## Screening crystals of space group Pmma for a target density

Which of these 15 crystals of space group Pmma has a density of 3.9 g/cm³, within 0.3 g/cm³? We calculate the density one candidate at a time, using PBE in the unnamed code.

The mean atomic mass of each candidate is already known:

\begin{tabular}{lr}
\hline
candidate & mean atomic mass (u) \\
\hline
FeCl & 45.65 \\
Ge4S & 64.52 \\
KBr & 59.50 \\
KHf & 108.79 \\
RbRe & 135.84 \\
Te & 127.60 \\
B & 10.81 \\
BiH & 104.99 \\
Si & 28.09 \\
NaF & 20.99 \\
NaI & 74.95 \\
NiSi & 43.39 \\
Al3RuN & 39.20 \\
AgW & 145.86 \\
ZrTa2N4 & 72.74 \\
\hline
\end{tabular}

For crystals of space group Pmma, earlier results show a trend: those with a higher mean atomic mass mostly have a higher density. The search uses this. The first run is on Si. It gives 2.1 g/cm³. Below target. Next candidate: FeCl, whose mean atomic mass is higher at 45.65 u. Result: 3.7 g/cm³. This is the crystal in question, and the search is done.